To identify a crystal with a minimum direct gap of 1.75 eV (tolerance 0.10 eV) among 12 crystals that contain germanium, candidates were calculated sequentially with vdW-DF-cx in SIESTA.

Values of mean nearest-neighbour distance for each candidate, from earlier calculations, are listed below.

| candidate | structure | mean nearest-neighbour distance (Å) |
|---|---|---|
| Si2GeO6 | C222 | 1.65 |
| MgGa2GeN4 | I-4 | 1.94 |
| MgZn2Ge3O6 | P3m1 | 2.04 |
| GeBi2Sb2I2 | R-3m | 3.11 |
| GeSnO4 | Cmmm | 1.95 |
| GeO2 | P4_32_12 | 1.79 |
| In2Ge2O7 | C2/m | 1.85 |
| Si3Ge | P-4m2 | 2.39 |
| GeSnO3 | C2/m | 1.96 |
| ZrZn4Si2GeN8 | P1 | 1.86 |
| MgGeO2 | P4mm | 2.03 |
| MgIn2GeN4 | I-4 | 2.00 |

For crystals that contain germanium, earlier results indicate that a larger mean nearest-neighbour distance mostly goes with a smaller minimum direct gap. The next candidate is chosen on this basis.

For MgZn2Ge3O6, the first candidate, the calculated minimum direct gap is 1.08 eV.

Too low. Moving to a smaller mean nearest-neighbour distance, the next run is In2Ge2O7 (mean nearest-neighbour distance 1.85 Å), with a result of 1.70 eV.

This is the required crystal. The search is complete after two runs.